The question was at which share of N replaced by C the maximum gap near the Fermi level of Si3N4 (P6_3/m) reaches 4.149 eV, within 0.090 eV. We answered it with PBEsol calculations in Quantum ESPRESSO. The possible settings were 0, 3.12, 6.25 and 12.5 %, and runs were restricted to these.

The first run, at 6.25 %, gave 2.531 eV.

The value fell short of the target. To find the direction, we added a run at 0 % and obtained 4.175 eV.

This was within the tolerance, so the search ended after two runs.

Exactly 4.149 eV would lie at about 0.10 %, interpolated between the runs.